We determine the strain along [100] under uniaxial stress for which the maximum atomic spin moment of Cd2Co3Ni3N2 (Pmmm) comes to 1.078 μB, within 0.005 μB, by a sequence of calculations with PBE in SIESTA 5.4.2. The crystal structures had previously been relaxed with PBEsol. At settings other than 0, +1.5, +3 and +4.5 %, no runs could be done.

The calculation at 0 % serves as a starting point and gives 1.039 μB. Since the search began at an end of the range and the result there is too low, only one side of the range is left to examine. The calculation at +3 % gives 1.115 μB. Drawing a straight line through the two most recent results gives an estimate of about +1.5 %. At the nearest available setting, +1.5 %, the value is 1.080 μB. At +1.5 % the value is 1.080 μB, which satisfies the target. In all, three runs were required.